Search among crystals of space group Im-3m for a given transverse speed of sound

The aim is to find which of 14 crystals of space group Im-3m has a transverse speed of sound of 2.227 km/s, within 0.100 km/s. The transverse speed of sound is calculated for one candidate at a time with PBEsol in Quantum ESPRESSO 7.5. Earlier calculations give the mean nearest-neighbour distance for every candidate, as shown in the following table.

| candidate | mean nearest-neighbour distance (Å) |
|---|---|
| Ti3Ru4Si | 2.602 |
| Sc4Al3Ru | 2.857 |
| YSc3Ag4 | 2.975 |
| TiRu4Si3 | 2.541 |
| Al4Ni3Pt | 2.532 |
| Al3Ni4Sn | 2.542 |
| Sc4AlRu3 | 2.777 |
| Cs4I3Br | 3.852 |
| TiAl3Ru4 | 2.592 |
| Mg4AuRh3 | 2.696 |
| Cs3RbI4 | 3.872 |
| Cs4IBr3 | 3.739 |
| AlRu4Si3 | 2.525 |
| Sc4Cu3Ag | 2.818 |

The candidates are crystals of space group Im-3m. For such crystals of space group Im-3m, earlier results link a larger mean nearest-neighbour distance with a lower transverse speed of sound in most cases. The choice relies on this link.

The first calculation, for Mg4AuRh3, yields a transverse speed of sound of 2.637 km/s. Since the value is above the target, a crystal with a larger mean nearest-neighbour distance is chosen next. This is Sc4Al3Ru (2.857 Å), which gives 3.760 km/s. Contrary to the expected trend, Sc4Al3Ru moved the value away from the target. The mean nearest-neighbour distance is therefore not the only factor, and the search goes on. To bring the value down, Cs4I3Br is calculated next, with a larger mean nearest-neighbour distance of 3.852 Å. It yields 1.323 km/s. Below target. Next is Cs4IBr3, chosen for its smaller mean nearest-neighbour distance (3.739 Å), with the result 1.388 km/s. To bring the value up, YSc3Ag4 is calculated next, with a smaller mean nearest-neighbour distance of 2.975 Å. It yields 2.199 km/s. The value falls inside the tolerance. This is the crystal the search was for.